The task: find the strain along [0001] under uniaxial stress at which GaAlAs2 (R3m) has a minimum direct gap of 0.80 eV, within 0.01 eV. We use PBEsol in GPAW 26.7.0 for each run. The calculations can be done at 0, +1.2, +2.4 and +3.6 %. No other settings are available.

We start at 0 %. The result is 0.82 eV.

The first run sat at one end of the settings, and the value was too high. There is nowhere to go but the other way. So the next run uses +1.2 %, which gives 0.77 eV.

So no setting hits the target. The target, 0.80 eV, falls between the results for 0 % and +1.2 %, two neighbouring settings, but both miss by more than the tolerance. The best we have is 0 %, which gives 0.82 eV. A straight line between the two results would reach the target near +0.5 %.